This part of the data set asks at which biaxial strain in the (001) plane the band gap of Al2O3 (C2/m) reaches 4.847 eV, within 0.010 eV. The answer comes from calculations with PBEsol in GPAW. Within this data set, results can only be looked up at -3, -2, -1 and 0 %.

Starting at -1 %, the calculation gives 4.667 eV. That is too low, but one result alone does not tell which way to move. So the next run is at -2 %, which gives 4.757 eV. A linear estimate from the last two runs gives about -3.0 %. The next run is therefore at -3 %, the nearest available setting, and the result is 4.844 eV. This is within the tolerance, and the search ends after three runs.